Problem: from 11 crystals of space group R-3m that contain oxygen, find a crystal with a band gap of 0.84 eV (tolerance 0.10 eV). The band gap is computed with LDA (VWN) in FLEUR for one candidate at a time. The crystal structures were relaxed beforehand with PBE.

Known mean atomic masses of the candidates:

| candidate | mean atomic mass (u) |
|---|---|
| InCuO2 | 52.6 |
| LiCoO2 | 24.5 |
| NaInO2 | 42.5 |
| Mg2Zn3O5 | 32.5 |
| Li2NbCo3O8 | 29.4 |
| AuAsO2 | 76.0 |
| ZrHfO4 | 55.6 |
| HfTaO4 | 70.6 |
| CoAgO2 | 49.7 |
| KScO2 | 29.0 |
| Mg3ZnO4 | 25.3 |

For crystals of space group R-3m that contain oxygen, earlier results suggest that a higher mean atomic mass usually comes with a smaller band gap, so the choice follows that trend.

For CoAgO2, chosen first, the result is 0.00 eV. This is too low, so a crystal with a lower mean atomic mass is taken next: NaInO2, with 42.5 u. It gives 0.76 eV. This crystal is the one sought, and the search ends.